This page follows a search among 11 crystals that contain molybdenum for a maximum zone-centre phonon frequency without LO shift of 356 cm⁻¹, within 20 cm⁻¹. Each candidate gets its own PBEsol calculation in the unnamed plane-wave code.

The following table gives the mean nearest-neighbour distance of the candidates, taken from earlier calculations.

```
candidate  structure  mean nearest-neighbour distance (Å)
NbMo3           P2/m                               2.7281
TiCoMo          Ima2                               2.4704
VMoN2           Imm2                               2.0989
HfNbMo2N4       P2/m                               2.1881
Ta3MoC2         P3m1                               2.1519
CrMoC2        P4/mmm                               2.0975
Ti3Al2Mo3        R32                               2.5475
CsInMoS4       F-43m                               2.6437
NiMo            Pmma                               2.5735
Ta4WMo5       P4/mmm                               2.7502
WMoSi2Ge2     P4/mmm                               2.6235
```

We choose candidates using a trend from earlier results for crystals that contain molybdenum: where the mean nearest-neighbour distance is larger, the maximum zone-centre phonon frequency without LO shift is mostly lower.

We begin with NbMo3 and obtain a maximum zone-centre phonon frequency without LO shift of 264 cm⁻¹.

Too low, so we pick NiMo, with a smaller mean nearest-neighbour distance of 2.5735 Å, and get 258 cm⁻¹.

The result for NiMo moves away from the target, against the rule of thumb, so the mean nearest-neighbour distance does not decide everything. We need a higher result, so we take TiCoMo, with a smaller mean nearest-neighbour distance of 2.4704 Å. The calculation gives 353 cm⁻¹.

We reach the target with TiCoMo at 353 cm⁻¹, after three runs in all.